### Finding the biaxial strain in the (0001) plane that gives ZnSiN2 (R3m) a chosen effective hole mass

The aim is to find the biaxial strain in the (0001) plane at which ZnSiN2 (R3m) has an effective hole mass of 0.570 mₑ, within 0.005 mₑ. The runs were made with PBEsol+D3(BJ) in GPAW. Structural relaxation had been done earlier, with PBE+D3(BJ). Runs are possible at -1.5, -0.75, 0, +0.75 and +1.5 %, and not at any setting in between.

A first run is made at −1.5 %. It gives 0.610 mₑ. The search began at the edge of the available settings, where the result came out too high. This leaves one direction open, and the run with −0.75 % gives 0.596 mₑ.

The last two results, joined by a straight line, reach the target at about +0.64 %. A run at +0.75 %, the nearest setting, gives 0.544 mₑ. A linear estimate from the last two results places the target near 0.00 %, so the next run is at 0 %, the closest setting. It gives 0.573 mₑ. The result lies within the tolerance, and the search stops here.

The runs described so far are gathered below, listed in the order in which they were performed.

```
strain (%)	hole mass (mₑ)
-1.5	0.610
-0.75	0.596
0.75	0.544
0	0.573
```